The aim is to find which of 12 crystals that contain silver has a minimum direct gap of 1.28 eV, within 0.08 eV. The minimum direct gap is calculated for one candidate at a time with PBEsol in GPAW 26.7.0. Before these calculations, the structures were relaxed with a different method, PBE.

The candidates and their known mean atomic masses are listed in the table.

<table>
<tr><th>candidate</th><th>structure</th><th>mean atomic mass (u)</th></tr>
<tr><td>HfAg4S4</td><td>I-42m</td><td>82.02</td></tr>
<tr><td>CrAg6SiO8</td><td>R3</td><td>53.46</td></tr>
<tr><td>LaHf2AgO6</td><td>P4/mmm</td><td>69.98</td></tr>
<tr><td>BaAg2S2</td><td>P-3m1</td><td>83.44</td></tr>
<tr><td>LiTaNbAgO6</td><td>R3</td><td>48.47</td></tr>
<tr><td>YAgO2</td><td>P6_3/mmc</td><td>57.19</td></tr>
<tr><td>BaAg2Se2</td><td>P-3m1</td><td>102.20</td></tr>
<tr><td>Sr2GaAgO4</td><td>P4/mmm</td><td>52.10</td></tr>
<tr><td>CsAgO</td><td>I4/mmm</td><td>85.59</td></tr>
<tr><td>CsAg3O2</td><td>P-3m1</td><td>81.42</td></tr>
<tr><td>TiAg2WO6</td><td>R3</td><td>54.34</td></tr>
<tr><td>Cs2YAgCl6</td><td>Fm-3m</td><td>67.53</td></tr>
</table>

Among crystals that contain silver, a higher mean atomic mass has mostly come with a smaller minimum direct gap in earlier results. The search used this to decide which candidate to try.

For the first candidate, LaHf2AgO6, the result is 1.69 eV.

This is too high, so a crystal with a higher mean atomic mass is next: CsAg3O2, whose mean atomic mass is 81.42 u. It gives 1.45 eV.

A straight line through the last two results puts the target at a mean atomic mass of about 89.52 u. Of the remaining candidates, CsAgO comes nearest (85.59 u), and it gives 1.38 eV.

Since the value is too high, the next candidate is BaAg2Se2, with a higher mean atomic mass of 102.20 u. Its result is 0.42 eV.

The target was 1.28 eV. Judging by the results and the guiding rule, this requires a mean atomic mass from 85.59 u to 102.20 u. No candidate left to try has a value in this window, so the search stops. The nearest value found was 1.38 eV, for CsAgO.